Which of 10 crystals that contain mercury has an elastic constant C33 of 98.15 GPa, within 2.00 GPa? Candidates are calculated one at a time with PET-OMat-S in UPET 0.3.1. Previous calculations give the mean nearest-neighbour distance of all candidates. They are shown in the following table.

| candidate | structure | mean nearest-neighbour distance (Å) |
|---|---|---|
| Ca2Hg2SbAs | P4mm | 2.8540 |
| Na4HgSb2 | R-3m | 3.0021 |
| Mg2Hg6Te6SeS | R3m | 2.7177 |
| HgPb2Se3 | P-3m1 | 2.9396 |
| Hg6TeS5 | P3m1 | 2.6095 |
| HgPt | P4/mmm | 2.9093 |
| ZnCd2HgS4 | P3m1 | 2.4936 |
| Zn3Hg3TeSe3S2 | P31m | 2.5030 |
| NaHgCl2 | P4/mmm | 2.9361 |
| KCo2Hg9 | P6/mmm | 2.8524 |

Earlier results for crystals that contain mercury show that those with a larger mean nearest-neighbour distance mostly have a lower elastic constant C33. This guides the choice among the candidates.

For KCo2Hg9, the first candidate, the elastic constant C33 is 41.58 GPa. This result is too low, so the next candidate should have a smaller mean nearest-neighbour distance. It is Hg6TeS5, with a mean nearest-neighbour distance of 2.6095 Å, and gives 77.96 GPa. Too low a result calls for a smaller mean nearest-neighbour distance. The candidate Zn3Hg3TeSe3S2, at 2.5030 Å, gives 97.30 GPa. With 97.30 GPa, Zn3Hg3TeSe3S2 meets the target of 98.15 GPa. The search took three runs.